For TiTaTe4 (P-3m1), the strain along [11-20] under uniaxial stress is sought at which the volume per atom comes to 24.92 Å³ (within 0.02 Å³). Calculations with PBE+D3(BJ) in VASP were used for this. Runs can only be performed at the following settings: -4.5, -3, -1.5 and 0 %.

Starting at -4.5 %, the result is 24.80 Å³. The value so far is too low. Since stretching a crystal usually gives it more volume, the next run uses -1.5 %, which gives 25.07 Å³.

A linear estimate from the last two runs puts the target at about -3.2 %. The closest setting available, -3 %, was used and gives 24.92 Å³. This falls within the tolerance, so the search is complete after three runs.